Using vdW-DF-C09 in SIESTA, we searched for the strain along [1-100] under uniaxial stress at which MoS2 (P6_3/mmc) has a minimum direct gap of 1.614 eV, within 0.005 eV. Only 0, +0.75, +1.5 and +2.25 % are available as settings for the runs.

At 0 %, the result is 1.716 eV.

An extreme setting was tried first. It gave a value that was too high, which left settings on one side only. The second run, with +1.5 %, gave 1.651 eV.

The linear estimate is +2.35 %. The nearest setting we can use is +2.25 %. It gives 1.617 eV.

This is within the tolerance, and the search ends.